The aim is to find the strain along [0001] under uniaxial stress at which Re (P6_3/mmc) has a Fermi velocity of 5.797 ×10⁵ m/s, to within 0.020 ×10⁵ m/s. Calculations were carried out with PBEsol in Quantum ESPRESSO. Runs can be carried out at 0, +1, +2 and +3 % and at no other settings.

The search begins at 0 %, where the result is 5.417 ×10⁵ m/s.

With the first run at the outermost setting and its value too low, only settings on the opposite side are left to consider. The next run, at +2 %, gives 5.686 ×10⁵ m/s.

A linear estimate from the last two results places the target near +2.8 %, so the next run is made at +3 %, yielding 5.806 ×10⁵ m/s.

The tolerance is satisfied with this run, which concludes the search after three runs.